# Screening crystals of two elements for a target band gap

Using Quantum ESPRESSO 7.5 with PBE+D3(BJ), the band gap is calculated for one of 8 crystals of two elements after another, until one comes within 0.100 eV of 3.402 eV. Before these calculations, all structures had been relaxed with PBEsol.

Each candidate's mean atomic mass is already available, as listed here.

| candidate | mean atomic mass (u) |
|---|---|
| AgAu2 (Cmmm) | 167.3 |
| BAs (zinc blende) | 42.9 |
| CdTe (P6_422) | 120.0 |
| InAs (rock salt) | 94.9 |
| Si3N4 (Fd-3m) | 20.0 |
| BaAu2 (P6/mmm) | 177.1 |
| CdTe (zinc blende) | 120.0 |
| SiO2 (P3_221) | 20.0 |

Earlier results for crystals of two elements show that those with a higher mean atomic mass mostly have a smaller band gap, which helps guide the choice.

First up is AgAu2, with a result of 0.000 eV. Too low. Moving to a lower mean atomic mass, the next choice is BAs (42.9 u), which yields 1.183 eV. To bring the value up, a crystal with a lower mean atomic mass is needed. Si3N4, with a mean atomic mass of 20.0 u, gives 3.414 eV. This is the crystal that was being looked for, so the search ends here.